At which strain along [100] under uniaxial stress does the density of Au2PdPt (P2/m) come to 18.231 g/cm³, to within 0.006 g/cm³? Calculations with EAM in LAMMPS are used to answer this. Calculations are available only at the following settings: -1.5, -0.75, 0, +0.75 and +1.5 %.

The initial setting is 0 %, and the corresponding result is 18.248 g/cm³.
So far the result is too high. It is known that stretching a crystal usually lowers its density. The search therefore moves to +0.75 %, which yields 18.216 g/cm³.
The search ends without a setting that satisfies the tolerance. The results for 0 % and +0.75 %, which are adjacent among the available settings, bracket the target of 18.231 g/cm³, yet both fall outside the tolerance. The nearest result is 18.216 g/cm³, at +0.75 %. A straight line between the two points meets the target at approximately +0.40 %.